**On the choice of biaxial strain in the (001) plane that gives SrSnO3 (Imma) a desired minimum direct gap**

This section follows a search for the biaxial strain in the (001) plane that gives SrSnO3 (Imma) a minimum direct gap of 3.786 eV, within 0.020 eV, the minimum direct gap being calculated with HSE06@PBE in GPAW. All structures had first been relaxed with PBEsol, and the present calculations were carried out on these relaxed structures. The calculations, however, can be carried out only at the settings -4.5, -3, -1.5 and 0 %, and the answer must therefore be sought among these values.

Starting at -3 %, one obtains 3.718 eV.

Being too low, this calls for a change of setting, but its direction cannot be told from one run. A second run at -1.5 % gives 3.612 eV.

Taking the last two results as lying on a straight line gives an estimate of about -4.0 % for the target. The closest setting available is -4.5 %, where the calculation gives 3.795 eV.

That is close enough to 3.786 eV, so no further run is needed.